**Adjusting the thickness of a film with (001) faces to reach a set minimum direct gap in BaMoS4 (I4_1/a)**

We sought the thickness of a film with (001) faces at which the minimum direct gap of BaMoS4 (I4_1/a) reaches 1.35 eV to within 0.03 eV, using r2SCAN calculations in GPAW 26.7.0. Runs are available at 4.1, 8.1, 12.2 and 16.2 Å and at no other settings.

At 8.1 Å, the initial run gave a value of 1.59 eV. With the value too high and only one run available, the direction was uncertain, so a second calculation was carried out at 4.1 Å. It gave 2.05 eV.

The step took the value away from the target. A run on the other side, at 16.2 Å, returned 1.37 eV. With this value inside the tolerance, the search was concluded.